For 9 crystals that contain zirconium, the question is which one has a density of states at the Fermi level of 0.87 states/eV per atom within 0.03 states/eV per atom. Runs use PBEsol with FLEUR MaX-R8.1, one crystal at a time.

For every candidate the mean atomic mass is available beforehand:

| candidate | mean atomic mass (u) |
|---|---|
| ErZrC2 (R-3m) | 70.6 |
| ZrMoP (P-62m) | 72.7 |
| ZrHfSe4 (R-3m) | 97.6 |
| Zr3C (R-3c) | 71.4 |
| ZrTiGe (Cmcm) | 70.6 |
| YZr3HfAlN2 (P3m1) | 74.5 |
| Zr3S (R-3c) | 76.4 |
| Zr3N (R-3c) | 71.9 |
| Zr3O (R-3c) | 72.4 |

Earlier results for crystals that contain zirconium show that those with a higher mean atomic mass mostly have a lower density of states at the Fermi level. This trend guides the choice of candidates, and it applies only to crystals that contain zirconium. The search begins with Zr3O, whose density of states at the Fermi level comes out at 0.40 states/eV per atom. Too low: the search moves to a lower mean atomic mass, choosing ErZrC2 (70.6 u). The result is 4.98 states/eV per atom. A straight line through the last two results puts the target at a mean atomic mass of about 72.2 u. Zr3N comes nearest among those left (71.9 u) and gives 0.82 states/eV per atom. The next candidate, Zr3C, has a lower mean atomic mass of 71.4 u and gives 0.88 states/eV per atom. This crystal is the one sought, and the search ends after four runs.